The biaxial strain in the (001) plane at which AgAu3 (Cu3Au type) reaches a target mean nearest-neighbour distance

We ask at which biaxial strain in the (001) plane the mean nearest-neighbour distance of AgAu3 (Cu3Au type) reaches 2.8720 Å within 0.0005 Å, and answer this with PBEsol calculations in the unnamed code. We compute this quantity only at 0, +0.5, +1 and +1.5 %.

The first run, at 0 %, gives 2.8790 Å.

The search starts at one end of the range, where the value turns out too high. The remaining settings all lie on one side, and the run with +0.5 % returns 2.8756 Å.

From a linear estimate, the target lies at about +1.03 %. The nearest setting we can use is +1 %, and it yields 2.8722 Å.

This run satisfies the tolerance and completes the search.